Here the biaxial strain in the (0001) plane is varied until the density of GaInN2 (P3m1) lies within 0.020 g/cm³ of 6.511 g/cm³. Every run uses MACE-MPA-0 and the program MACE. We are restricted to the settings -1.2, 0, +1.2 and +2.4 %, since runs are possible at these and at no others.

A first calculation at 0 % yields 6.380 g/cm³.

Our value is too low at this stage. Since stretching a crystal usually lowers its density, the next setting to try is -1.2 %, and it gives 6.501 g/cm³. The run at -1.2 %, giving 6.501 g/cm³, satisfies the condition, and the search ends after two runs.